Target: an electron affinity of 2.70 eV, within 0.04 eV. Candidates: 8 films that contain sulfur. Method: r2SCAN+SOC in the unnamed plane-wave code, one candidate per run. Before these calculations, all structures had been relaxed with r2SCAN. Earlier calculations provide the following values of band gap.

| candidate | crystal structure | film | band gap (eV) |
|---|---|---|---|
| InBiS2(010) | P2_1/m | 11.1 Å | 0.63 |
| LaHS(100) | P4/nmm | 4.1 Å | 2.88 |
| CuAsS(100) | Pnma | 5.6 Å | 0.49 |
| CuSiAsS(11-20) | R3m | 9.4 Å | 0.43 |
| Ag2S(100) | P4_32_12 | 4.5 Å | 0.79 |
| Cu2GeS3(100) | Imm2 | 9.4 Å | 0.40 |
| HgGeS(11-20) | P3m1 | 10.7 Å | 1.17 |
| InCdSbS(11-20) | R3m | 6.6 Å | 1.41 |

For films that contain sulfur, band gap and electron affinity mostly move in opposite directions in earlier results. A larger band gap therefore suggests a smaller electron affinity.

The search begins with Cu2GeS3(100), which gives 4.89 eV. Since the value is too high, we try LaHS(100). Its band gap of 2.88 eV is larger. The result is 2.71 eV. It meets the target within the tolerance. The search ends after two runs.